# Which of the crystals that contain germanium has the wanted band gap

Find which of 13 crystals that contain germanium has a band gap within 0.10 eV of 2.07 eV. Each candidate is calculated in turn, using r2SCAN in VASP 6.6.1.

From earlier calculations, the mean nearest-neighbour distances of the candidates are as follows.

```
candidate,mean nearest-neighbour distance (Å)
SiGe11 (P3m1),2.44
LaScGe (I4/mmm),3.02
Ca4Si5Ge3 (R3m),2.66
GeSb2Te3Se (Imm2),2.77
Ge2SnO3 (P4/mmm),2.14
Ti6Nb2Si7Ge (Pmmm),2.60
Si3Ge2PbN8 (Pm),1.78
LiNi3Cu3Ge (Amm2),2.48
Si2Ge (Imma),2.37
SiGe (C2/m),2.38
ZnGeN2 (Pna2_1),1.90
Mg2Ge3O8 (C2/m),1.89
La2TiGeO7 (Cmc2_1),1.98
```

Earlier results suggest that, for crystals that contain germanium, a larger mean nearest-neighbour distance usually comes with a smaller band gap, so we choose accordingly.

1. Starting with Ti6Nb2Si7Ge, the calculated band gap is 0.00 eV.
2. Since the value falls short of the target, we choose a smaller mean nearest-neighbour distance: La2TiGeO7 (1.98 Å), which gives 2.95 eV.
3. A linear estimate from the last two results gives a mean nearest-neighbour distance of roughly 2.16 Å. The closest remaining candidate is Ge2SnO3, at 2.14 Å, which gives 0.00 eV.

Result: no crystal found. On the evidence so far and the rule behind the search, the mean nearest-neighbour distance of the crystal sought is expected to lie between 1.98 Å and 2.14 Å. The remaining candidates all fall outside this range. For reference, the closest value was 2.95 eV, obtained for La2TiGeO7.